# How to search crystals that contain oxygen for a target volume per atom

The task is to pick, from 16 crystals that contain oxygen, a crystal whose volume per atom is 15.51 Å³, give or take 0.50 Å³. Each candidate is calculated in turn with PBE+D3(BJ), using GPAW 26.7.0. The table below lists the mean atomic mass of each candidate, which is already known:

```
candidate,mean atomic mass (u)
ZnCd3O4 (P-43m),58.33
Sn3PbO4 (Amm2),78.42
Sb4TeSe4O (Cm),94.65
MoO3 (Ama2),35.99
AlBiO3 (P4mm),56.79
CeSO (half-Heusler),62.73
TaBiSe2O2 (P3m1),96.64
Y4TeSeO4 (C2/m),62.62
Bi2S2O (P4/nmm),99.62
SnO2 (CdI2 type),50.24
MgSnO2 (Pmm2),43.75
Mg2ZrGeO6 (Pmm2),30.85
GaInO2 (P6_3/mmc),54.14
CeTeO (half-Heusler),94.57
CuO (wurtzite),39.77
IrWO4 (P-6m2),73.34
```

When we choose among the candidates, a pattern from earlier results helps. In crystals that contain oxygen, those with a higher mean atomic mass mostly also have a larger volume per atom.

1. The first candidate is Sn3PbO4. Its volume per atom comes out as 17.97 Å³.
2. To bring the value down, a crystal with a lower mean atomic mass is needed. CeSO, with a mean atomic mass of 62.73 u, gives 18.52 Å³.
3. With CeSO, the value went the wrong way, even though the rule of thumb suggested otherwise. This shows that the mean atomic mass alone does not decide the result. The search goes on. Since the value exceeds the target, the next candidate should have a lower mean atomic mass. The calculation for SnO2, whose mean atomic mass is 50.24 u, gives 13.60 Å³.
4. The last two results define a straight line, and that line meets the target at a mean atomic mass of about 55.09 u. Of the remaining candidates, GaInO2, with 54.14 u, is the best match. It gives 13.05 Å³.
5. This is further from the target than before, which the rule of thumb did not predict for GaInO2. Clearly, other things besides the mean atomic mass play a part. We keep searching. Since the value is too low, a crystal with a higher mean atomic mass is chosen next. This is Y4TeSeO4, with 62.62 u, and it gives 17.98 Å³.
6. A straight line through the last two results puts the target at a mean atomic mass of about 58.37 u. Of the candidates left, ZnCd3O4 comes nearest, with 58.33 u, and it gives 15.21 Å³.

This lies close enough to 15.51 Å³, so the search ends with this crystal after six runs.